The aim is to find the strain along [111] under uniaxial stress that gives Mg2Si (antifluorite) a minimum direct gap of 2.363 eV, to within 0.020 eV. Runs with HSEsol in VASP settle the question. Each crystal structure had first been relaxed with PBEsol, and these calculations build on that. Runs are available only at the following settings: 0, +1, +2 and +3 %.

The first run, at 0 %, gives 2.566 eV. A first run at the edge of the range gave too high a value. There is nothing further out to try, so the search moves inward to +1 %, which yields 2.481 eV. A linear estimate from the last two runs points to about +2.4 %. The run is made at +2 %, the nearest available setting, and yields 2.353 eV. The result lies within the tolerance, and the search is finished.

The following table gathers every run described so far, listed in the order they were done.

<table>
<tr><th>strain (%)</th><th>minimum direct gap (eV)</th></tr>
<tr><td>0</td><td>2.566</td></tr>
<tr><td>1</td><td>2.481</td></tr>
<tr><td>2</td><td>2.353</td></tr>
</table>